For CaMg2As2 (P-3m1), the question was which biaxial strain in the (0001) plane would bring the density to 3.42 g/cm³, within 0.01 g/cm³. Runs with PBEsol in VASP 6.6.1 were made to settle it. The available settings were -0.75, 0, +0.75 and +1.5 %, and no calculations were made between or beyond them.

At 0 %, the first calculation gave 3.45 g/cm³. Given a value that was too high, and given that stretching a crystal usually lowers its density, the search moved to +0.75 %. The calculation returned 3.42 g/cm³. This fell within the tolerance, so the search was complete after two runs.